### Target minimum direct gap for ZnHgSe2 (Cm): a search over strain along [001] under uniaxial stress

The aim is to find the strain along [001] under uniaxial stress at which ZnHgSe2 (Cm) has a minimum direct gap of 0.952 eV, to within 0.004 eV. I use HSE06 in VASP. Before these calculations, all structures were relaxed with r2SCAN. Runs are available at -1, 0, +1 and +2 % and at no other settings.

My first run is at 0 %. It gives 0.927 eV. The value is below the target. To find the direction, I run a second point at +1 %, which gives 0.897 eV. The linear estimate from the last two runs is about -0.8 %. I run the closest setting, -1 %, and get 0.953 eV. This result lies within the tolerance of the target, and I stop after three runs.